Target elastic constant C13 among crystals of space group P-6

The 11 crystals of space group P-6 are searched for an elastic constant C13 of 146 GPa, within 9 GPa, by calculating one candidate at a time with SevenNet-0 in SevenNet 0.13.0. Values of mean nearest-neighbour distance for the candidates, taken from earlier calculations:

| candidate | mean nearest-neighbour distance (Å) |
|---|---|
| Ti3Ir3Si2Ge | 2.521 |
| ZrTaVN3 | 2.137 |
| Ta2NbN3 | 2.093 |
| TaNbVN3 | 2.086 |
| Ti3Co3Si2Ge | 2.425 |
| Hf3TaW2N6 | 2.140 |
| Ba2MgS3 | 2.621 |
| Ba2CuS3 | 2.480 |
| Ti3Pt3Si2Ge | 2.539 |
| TaNbN2 | 2.092 |
| Hf3Ge3N8 | 1.917 |

Earlier results for crystals of space group P-6 show that a larger mean nearest-neighbour distance mostly goes with a lower elastic constant C13. This guides the choice among the candidates.

For Hf3TaW2N6, the first candidate, the elastic constant C13 is 200 GPa. Since the value is too high, the search moves to a larger mean nearest-neighbour distance: Ti3Co3Si2Ge (2.425 Å), giving 145 GPa. With the result inside the tolerance of the target, this crystal is the one sought. The search took two runs.